Finding the share of Hf replaced by Ti that gives Hf (hcp) the wanted density

At which share of Hf replaced by Ti does the density of Hf (hcp) come to 4.866 g/cm³, within 0.400 g/cm³? Calculations with PBEsol in VASP 6.6.1 answer this. Only the settings 0, 25, 50, 75 and 100 % can be used for the calculations.

The search begins at 25 %. The result is 11.881 g/cm³. This is too high, and one run alone does not show which way to go, so a second run is made at 50 %. It gives 9.811 g/cm³. Going the same way, further than before, the run at 100 % gives 4.779 g/cm³. That is within the accepted range of the target, so the search finishes here. Interpolation between the runs puts the exact value of 4.866 g/cm³ at about 99.1 %.